### Finding a crystal with a given density among crystals of three elements

Using r2SCAN in the unnamed plane-wave code, we look through 11 crystals of three elements one by one for a density of 7.072 g/cm³, within 0.100 g/cm³.

The following table lists the candidates together with their mean atomic mass, known beforehand.

```
candidate          mean atomic mass (u)
In4BiSb3 (I4mm)                     129
CaCu2S2 (P-3m1)                      46
In2AuSn (P-6m2)                     136
Ge3Sn3As8 (R3)                       84
InCu2N (R-3m)                        64
Cs4Au6S5 (P31m)                     125
Ba3SbN (P6_3/mmc)                   110
ScBiO4 (I-4)                         53
RuSiGe (P4/nmm)                      67
In2AsP (P3m1)                        84
TiSnO3 (P2_1/m)                      43
```

For crystals of three elements, previous results suggest that the density is usually higher when the mean atomic mass is higher. This steers the search.

For In2AuSn, the first candidate, the calculated density is 9.167 g/cm³. Too high, then, so we look for a lower mean atomic mass and pick Ge3Sn3As8 (84 u). The result is 5.477 g/cm³. The linear estimate from the last two results is a mean atomic mass of about 106 u. The closest remaining candidate is Ba3SbN, at 110 u, which gives 5.461 g/cm³. Against the rule of thumb, Ba3SbN ends up further from the target. The mean atomic mass is therefore only part of the picture, and the search continues. Since the value is too low, a crystal with a higher mean atomic mass comes next. That is In4BiSb3, at 129 u, and it yields 7.041 g/cm³. With 7.041 g/cm³, In4BiSb3 meets the target of 7.072 g/cm³, after four runs in total.